Problem: find a crystal among 10 crystals that contain ruthenium with a degree of spin polarisation near the Fermi level of 51.0 %, within 3.0 %. Method: calculate the degree of spin polarisation near the Fermi level with r2SCAN in VASP, candidate by candidate. The structures used here come from an earlier relaxation with PBEsol. We already know the mean atomic mass of each candidate. The values are these:

```
candidate                  mean atomic mass (u)
Co5Ru (C2/m)                                 66
TiCoNiRu (F-43m)                             67
SrRuO3 (Imma)                                47
Co2Ni3Ru3 (P-4m2)                            75
TiTaCoRu (Pmmm)                              97
CoRu2 (P-3m1)                                87
RuBiO3 (cubic perovskite)                    72
Al5Cu2IrRu (Pmm2)                            62
Cd6PtRuC2 (P4/mmm)                           99
TaRuSn2O6 (Fm-3m)                            62
```

The choice is guided by earlier results for crystals that contain ruthenium, in which a higher mean atomic mass mostly comes with a lower degree of spin polarisation near the Fermi level.

Our first choice is CoRu2, and its degree of spin polarisation near the Fermi level is 11.3 %. Too low. A lower mean atomic mass should help, so the next candidate is TiCoNiRu, with a mean atomic mass of 67 u. It gives 52.9 %. The search is therefore complete after two runs, and this crystal is the answer.